For GaAlAs2 (R3m), which thickness of a film with (11-20) faces gives an electron affinity of 4.455 eV, within 0.020 eV? Each run is a PBEsol calculation in the unnamed code. The calculations can be done at 6, 10, 14 and 18 Å and at no other setting.

At 18 Å, the first run gives 4.309 eV. The first run used a setting at one end of the range. Its result was too low. Only settings on one side remain. The next run uses 14 Å and gives 4.417 eV. Not far enough yet. Continuing in the same direction, the run at 10 Å gives 4.458 eV. This lies within the tolerance. The search ends.